## Screening crystals that contain carbon for a specified density

The aim is to identify, among 15 crystals that contain carbon, a crystal whose density is 14.1 g/cm³ to within 0.4 g/cm³. Candidates are calculated one after another with revTPSS using VASP. The following table gives the known mean atomic mass for all candidates.

```
candidate    structure  mean atomic mass (u)
W2C               Pnnm                   127
TiTaCN             R3m                    64
HfWSiC             R3m                   101
HfTiPC            P3m1                    67
Si3C              P3m1                    24
HfTa2NbV2C4         Pm                    78
Ti5Al2C3          R-3m                    33
Ge2Sn3C3           R3m                    67
Sc2BC2          I4/mmm                    25
Si2GeC          Pmn2_1                    35
P2C               Pa-3                    25
TaVC              P3m1                    81
LaCN2Cl         P2_1/m                    43
Ge7C              P3m1                    65
TaNbSi2C4         P3m1                    47
```

For crystals that contain carbon, earlier results indicate that mean atomic mass and density mostly rise together. Candidates with a higher mean atomic mass are therefore expected to have a higher density.

The first candidate is HfTa2NbV2C4, with a density of 10.7 g/cm³.

Too low, so the search moves to a higher mean atomic mass. HfWSiC, with 101 u, gives 11.9 g/cm³.

Since the result is below target, W2C is chosen for its higher mean atomic mass of 127 u. It gives 17.1 g/cm³.

After three runs, the search is complete and has not found the wanted crystal. The interval from 101 u to 127 u is where its mean atomic mass is expected to lie, judging by the results so far and the search rule, yet no remaining candidate falls inside it. The value closest to the aim of 14.1 g/cm³ was 11.9 g/cm³, obtained for HfWSiC.